### Finding a crystal with a chosen formation energy among crystals that contain calcium

This search looks among 11 crystals that contain calcium for one whose formation energy is -3.2864 eV/atom within 0.0900 eV/atom, calculating candidates one by one with SevenNet-0+D3(BJ) in SevenNet.

The candidates and their mean nearest-neighbour distances, known from earlier calculations, are listed below.

| candidate | structure | mean nearest-neighbour distance (Å) |
|---|---|---|
| CaLa2ZrO6 | P2_1/c | 2.1673 |
| CaTi2PbO6 | P4/mmm | 2.1099 |
| Ca2ScTaO6 | P4/mmm | 2.1121 |
| CaMgCd2Cl8 | P2_1/m | 2.6100 |
| Ca2Cl2O | Cmmm | 2.5588 |
| Ca3SnO | Pm-3m | 2.5860 |
| BaCaW2S8 | I-4 | 2.3419 |
| K2CaH2I2 | P4/mmm | 2.8032 |
| SrCaHf2O6 | P4/mmm | 2.2147 |
| SrCaZr2O6 | Cmmm | 2.1907 |
| BaCaTi2O6 | P4mm | 2.0681 |

For crystals that contain calcium, earlier results indicate that the formation energy is mostly higher where the mean nearest-neighbour distance is larger, and the search made use of this.

For the first candidate, Ca2Cl2O, the calculation gives -2.6280 eV/atom. The value exceeds the target, so the next candidate has a smaller mean nearest-neighbour distance. This is BaCaW2S8, with 2.3419 Å, and it gives -1.1169 eV/atom. Against the rule of thumb, the step to BaCaW2S8 moved the result away from the target. The mean nearest-neighbour distance is therefore not all that matters, and we carry on. To bring the result down, we choose a crystal with a smaller mean nearest-neighbour distance, BaCaTi2O6 at 2.0681 Å, which gives -3.2144 eV/atom. Its value matches the target of -3.2864 eV/atom within the tolerance, so this crystal is the one the search was looking for.